Finding the strain along the line at right angles to a shortest lattice vector under uniaxial stress at which WS2 (single layer) reaches a target minimum direct gap

For WS2 (single layer), we look for the strain along the line at right angles to a shortest lattice vector under uniaxial stress that gives a minimum direct gap of 2.20 eV within 0.02 eV. Each run is a calculation with HSE06@PBE in GPAW. All structures were first relaxed with PBE, and the calculations were then performed on them. Calculations can be carried out only at the following settings: 0, +0.8, +1.6 and +3.2 %.

At +1.6 %, the calculation yields 2.24 eV. The value is above the target, and one run alone does not indicate the direction of change. A second run at +0.8 % gives 2.29 eV. The value has moved the wrong way. Going to the other side, the run at +3.2 % gives 2.13 eV. The results for the neighbouring settings +1.6 % and +3.2 % enclose the target of 2.20 eV, but both miss the tolerance. Of the two, +1.6 % is closer, at 2.24 eV. A linear fit between them suggests that the target would be met at about +2.18 %.